**Selecting from crystals of space group R3m by Debye temperature**

Among 9 crystals of space group R3m, I searched for one whose Debye temperature is 217.8 K to within 10.0 K. Each candidate was calculated separately with PET-OMat-S in UPET 0.3.1.

From earlier calculations I already have the mean nearest-neighbour distance for every candidate, as shown in the following table.

| candidate | mean nearest-neighbour distance (Å) |
|---|---|
| Si9Ge | 2.370 |
| Sc2AlGaN4 | 2.158 |
| Al2In5Sb2P5 | 2.534 |
| AlGa2B2P5 | 2.146 |
| Al8SbAs2P5 | 2.413 |
| MgZn3Cd3Se7 | 2.546 |
| Be4CdTeS4 | 2.193 |
| Ti2Mo2C3 | 2.129 |
| ZrNbSiB | 2.427 |

For crystals of space group R3m, earlier results show that a larger mean nearest-neighbour distance mostly goes with a lower Debye temperature, and I choose the next candidate on that basis. My first calculation was for AlGa2B2P5. It gave 549.3 K. To bring the value down, I picked Al2In5Sb2P5, with a larger mean nearest-neighbour distance (2.534 Å), and got 275.4 K. Since the value exceeds the target, I took MgZn3Cd3Se7, whose mean nearest-neighbour distance is larger at 2.546 Å. The result was 220.5 K. With this result inside the tolerance, I have found the crystal, after three runs.